The aim is to find the biaxial strain in the (001) plane at which the volume per atom of Cs2SnI6 (Fm-3m) reaches 43.16 Å³, to within 0.05 Å³. This is answered with PBEsol calculations in the unnamed code. The available runs are restricted to -1.5, -0.75, 0, +0.75 and +1.5 %.

The search begins at −1.5 %, where the value is 42.26 Å³. The value so far is too low. Since stretching a crystal usually gives it more volume, the next setting lies on the side this indicates, and −0.75 % gives 42.58 Å³. A straight line through the last two runs reaches the target at about +0.61 %. The nearest available setting is +0.75 %, which gives 43.03 Å³. On a linear estimate from the two most recent runs, the target lies near +1.18 %. A run at +1.5 %, the nearest available setting, gives 43.27 Å³. The search ends without a match. Settings +0.75 % and +1.5 % are neighbours, and their results bracket the target of 43.16 Å³, yet both fall outside the tolerance. Of the two, +1.5 % comes closest, with 43.27 Å³, and linear interpolation puts the target at roughly +1.16 %.